# What strain along [11-20] under uniaxial stress gives Ti2InN (P6_3/mmc) the mean nearest-neighbour distance we are after

Calculations with PBEsol, run in VASP 6.6.1, are used to find the strain along [11-20] under uniaxial stress that brings the mean nearest-neighbour distance of Ti2InN (P6_3/mmc) to 2.2935 Å, allowing 0.0007 Å either way. Any answer has to come from a short list, since runs are available at -2.25, -1.5, -0.75 and 0 % and nowhere in between.

Starting at -0.75 %, we obtain 2.2949 Å. Because stretching a crystal usually moves its atoms apart, a value that is too high points towards -2.25 %. Running that setting yields 2.2881 Å. Since the results at -2.25 % and -0.75 % bracket the target, we try -1.5 %, which sits between them, and obtain 2.2916 Å. No available setting hits the target. The neighbouring settings -1.5 % and -0.75 % bracket 2.2935 Å, yet both miss it by more than the tolerance allows. The nearest result comes from -0.75 %, with 2.2949 Å. Interpolating linearly between them puts the target at roughly -1.07 %.